**Searching crystals that contain fluorine for a target band gap**

Which of 14 crystals that contain fluorine has a band gap of 6.96 eV, within 0.20 eV? You calculate the band gap for one candidate at a time with PBEsol+D3(BJ) in GPAW. A separate PBEsol relaxation fixed the crystal structures before this step. For each candidate you already know the mean atomic mass, as listed here.

<table>
<tr><th>candidate</th><th>structure</th><th>mean atomic mass (u)</th></tr>
<tr><td>Na2HF</td><td>P4/mmm</td><td>16.5</td></tr>
<tr><td>LiMgF3</td><td>Cmcm</td><td>17.6</td></tr>
<tr><td>NaMgF3</td><td>Cmcm</td><td>20.9</td></tr>
<tr><td>KZnF3</td><td>cubic perovskite</td><td>32.3</td></tr>
<tr><td>Li6MgF8</td><td>Fm-3m</td><td>14.5</td></tr>
<tr><td>Mg3ZnF8</td><td>Immm</td><td>24.2</td></tr>
<tr><td>CsRbSnF6</td><td>P3m1</td><td>50.1</td></tr>
<tr><td>MgZn3F8</td><td>Immm</td><td>31.0</td></tr>
<tr><td>MgF2</td><td>rutile</td><td>20.8</td></tr>
<tr><td>KCdF3</td><td>cubic perovskite</td><td>41.7</td></tr>
<tr><td>CaF2</td><td>Pnma</td><td>26.0</td></tr>
<tr><td>KBiF6</td><td>P4_2/mcm</td><td>45.3</td></tr>
<tr><td>ZnF2</td><td>rutile</td><td>34.5</td></tr>
<tr><td>CsS3F</td><td>R3m</td><td>49.6</td></tr>
</table>

Among crystals that contain fluorine, those with a higher mean atomic mass mostly have a smaller band gap in earlier results, and this guides our choice.

NaMgF3 comes first, with a band gap of 6.74 eV.

Too low, so you choose MgF2, whose mean atomic mass is lower at 20.8 u. The calculation gives 6.93 eV.

The value is close enough to 6.96 eV, so this crystal is the answer.